The question addressed is which share of N replaced by C brings the density of states near the Fermi level of HfN (rock salt) to 0.164 states/eV per atom, within 0.009 states/eV per atom. Answers are obtained from r2SCAN calculations carried out in the unnamed plane-wave code. Calculations are available only at the following settings: 0, 25, 50, 75 and 100 %.

At 100 %, the initial calculation yields 0.123 states/eV per atom. The first run used the extreme setting, and the value it gave is too low. Only settings on one side of the range remain, so 75 % is tried next. It gives 0.160 states/eV per atom. This value satisfies the tolerance, and the search therefore ends.